The aim is the strain along [001] under uniaxial stress at which AlW3 (Immm) has a Fermi velocity of 3.900 ×10⁵ m/s (tolerance 0.008 ×10⁵ m/s). Runs were done with PBE in VASP. Only 0, +1.2, +2.4 and +3.6 % can be run, and nothing in between.

I began at +3.6 % and got 3.877 ×10⁵ m/s. Result of the first run is too low, and it was taken at the outermost setting. The search therefore continues on the only side left, with +1.2 %, giving 3.945 ×10⁵ m/s. A straight-line estimate through the last two runs gives about +2.8 %. Running the nearest setting, +2.4 %, yields 3.916 ×10⁵ m/s. Between +2.4 % and +3.6 % there is no other available setting, and the target, 3.900 ×10⁵ m/s, lies between their results without either one being within the tolerance. +2.4 % comes closest with 3.916 ×10⁵ m/s. Interpolating linearly gives roughly +2.9 % for the target.